**Mean nearest-neighbour distance of NbNiSi2Ge2 (C2) as a function of pressure**

For NbNiSi2Ge2 (C2), we look for the pressure at which the mean nearest-neighbour distance equals 2.549 Å within a tolerance of 0.004 Å. The answer is found by running PET-OMAD-S calculations in UPET at several settings. Calculations in this data set can be run only at 0, 5, 10 and 20 GPa, and no intermediate settings are available.

The initial run is made at 0 GPa and gives 2.587 Å.

The value so far was too high, and since pressure usually brings the atoms closer together, the search moved to 5 GPa, which gave 2.566 Å.

Drawing a straight line through the two most recent results puts the target at about 9.0 GPa. The closest setting that can be used is 10 GPa, which gives 2.547 Å.

The result falls within the tolerance around the target 2.549 Å, which ended the search after three runs.